## Screening crystals of space group I4_1md for a target Debye temperature

There are 10 crystals of space group I4_1md. We need one with a Debye temperature of 349.5 K within 10.0 K. Each candidate is run separately with r2SCAN in GPAW.

Volume per atom for each candidate, known from earlier calculations:

| candidate | volume per atom (Å³) |
|---|---|
| NbS | 15.589 |
| Ga2TeS2 | 26.084 |
| TaS | 15.377 |
| TaP | 15.797 |
| NbAs | 17.576 |
| NbP | 15.965 |
| TaAs | 17.412 |
| WP | 14.522 |
| Ga2TeSe2 | 29.062 |
| LaAlGe | 23.617 |

The choice follows a trend seen in earlier results. For crystals of space group I4_1md, those with a larger volume per atom mostly have a lower Debye temperature.

Start: NbP, with a Debye temperature of 551.6 K.

The result is above target. We move to a larger volume per atom and pick Ga2TeS2 (26.084 Å³). Result: 255.4 K.

Linear estimate from the last two results: volume per atom near 22.869 Å³. Closest remaining candidate: LaAlGe, at 23.617 Å³. Result: 344.8 K.

The target was 349.5 K. This crystal meets it, so the search stops.